At what pressure does the mean nearest-neighbour distance of Ga4Bi2SbP (I-42m) reach 2.5113 Å, within 0.0020 Å? We answer this with PET-MAD-S 1.6+D3(BJ) calculations in UPET 0.3.1. The calculations can be done at 0, 0.5, 1, 1.5 and 2 GPa. No other settings are available.

The first try is at 0.5 GPa, and it gives 2.5042 Å.

With the value too low, we look to what we know: pressure usually brings the atoms closer together. This points to 0 GPa, which gives 2.5124 Å.

The search ends here, after two runs, since this result meets the target within the tolerance.